## Finding the biaxial strain in the (0001) plane that gives MoTeSe (P-6m2) a wanted strain normal to the plane

At which biaxial strain in the (0001) plane does MoTeSe (P-6m2) have a strain normal to the plane of 0.496 %, within 0.100 %? To find out, we run rev-vdW-DF2 calculations in VASP 6.6.1 at several settings. Here the available settings are -2, -1, +1 and +2 %, and results exist for no others.

The search opens with a run at -2 %, which gives 1.033 %. The result up to now is too high. It is known that a crystal that is stretched in a plane usually gets thinner across it, so the setting should be changed in that sense, and we therefore try +1 %, obtaining -0.481 %. Taking the last two runs as points on a straight line puts the target at roughly -0.9 %. Running at -1 %, as near to that as the settings allow, gives 0.523 %. This is within the tolerance, so the search ends here after three runs.